Calculations with SevenNet-0 in SevenNet 0.13.0 are made one candidate at a time to find which of 8 crystals of space group I4/mmm that contain oxygen has a maximum zone-centre phonon frequency without LO shift of 534.13 cm⁻¹, within 4.00 cm⁻¹.

For each candidate, the volume per atom from previous calculations is given in the table below.

<table>
<tr><th>candidate</th><th>volume per atom (Å³)</th></tr>
<tr><td>Sc2TeO2</td><td>16.583</td></tr>
<tr><td>Ba4CdO5</td><td>20.587</td></tr>
<tr><td>Ba3SO2</td><td>26.542</td></tr>
<tr><td>CaZn2O3</td><td>11.524</td></tr>
<tr><td>Sc2SeO2</td><td>14.978</td></tr>
<tr><td>NbPb2O4</td><td>15.589</td></tr>
<tr><td>Sc2SO2</td><td>14.211</td></tr>
<tr><td>Hf2TiP2O</td><td>16.048</td></tr>
</table>

In earlier results for crystals of space group I4/mmm that contain oxygen, the maximum zone-centre phonon frequency without LO shift is mostly lower when the volume per atom is larger. This relation is used to select the next candidate. The first candidate is Ba3SO2, with a calculated maximum zone-centre phonon frequency without LO shift of 271.85 cm⁻¹. This is below the target, so the next candidate has a smaller volume per atom: Sc2SO2, with a volume per atom of 14.211 Å³. It gives 599.70 cm⁻¹. Drawing a straight line through the two latest results gives a volume per atom of roughly 16.677 Å³. Among the candidates left, Sc2TeO2 (16.583 Å³) is closest and gives 452.41 cm⁻¹. A straight line through the last two results puts the target at a volume per atom of about 15.267 Å³. Of the remaining candidates, Sc2SeO2 comes nearest (14.978 Å³) and gives 534.65 cm⁻¹. The search ends here, since this crystal meets the target within the tolerance.